## Finding a crystal with a target formation energy among crystals with the rock-salt structure

Among 10 crystals with the rock-salt structure, we look for a formation energy of -0.3138 eV/atom, within 0.0400 eV/atom, by computing one candidate at a time with rVV10 in Quantum ESPRESSO.

For each candidate, the volume per atom is known from earlier calculations, as the following table shows.

| candidate | volume per atom (Å³) |
|---|---|
| InTe | 31.47 |
| PbS | 27.08 |
| PbTe | 35.31 |
| GeTe | 28.34 |
| InN | 13.39 |
| InP | 21.77 |
| SiC | 8.51 |
| GeS | 20.87 |
| BN | 5.54 |
| InSe | 26.41 |

The choice of candidates follows a trend seen in earlier results for crystals with the rock-salt structure. In these, a larger volume per atom usually comes with a lower formation energy.

We start with SiC and obtain a formation energy of 0.6048 eV/atom.

To bring the value down, we move to GeTe, which has a larger volume per atom (28.34 Å³). Its result is -0.0933 eV/atom.

From a straight line through the two most recent results, the target corresponds to a volume per atom of about 34.60 Å³. The closest remaining crystal is PbTe (35.31 Å³), with a result of -0.4086 eV/atom.

A straight line through the last two results puts the target at a volume per atom of about 33.21 Å³. Of the remaining candidates, InTe comes closest (31.47 Å³) and gives -0.3055 eV/atom.

The value matches the target of -0.3138 eV/atom within the tolerance, so this crystal ends the search after four runs.